We seek the biaxial strain in the (001) plane at which Nb3W3C5 (Cm) has an in-plane stress of 7.26 GPa, within 0.70 GPa. The answer comes from PBE calculations in GPAW. The calculations can be done at -1.6, -0.8, +0.8 and +1.6 % only.

A first run at -0.8 % gives -3.50 GPa.

The value so far is too low. It is known that more stretching needs more tensile stress. The next run therefore used +1.6 % and gave 6.93 GPa. This is close enough to the target of 7.26 GPa. The search stops here.